Target: a lattice parameter a of 8.58 Å ± 0.03 Å for Li2SnF6 (P321). Setting varied: share of Sn replaced by Si. Method: PBEsol in the unnamed code. Runs are available only at 0, 33.3, 66.7 and 100 %.

At 66.7 %, the starting point, the result is 8.41 Å. This is too low, and one run does not show which way to go, so a second run is made at 33.3 %. It gives 8.60 Å. The search is complete after two runs, since this value is within the tolerance. The exact target of 8.58 Å would lie near 36.8 %, judging by interpolation between runs.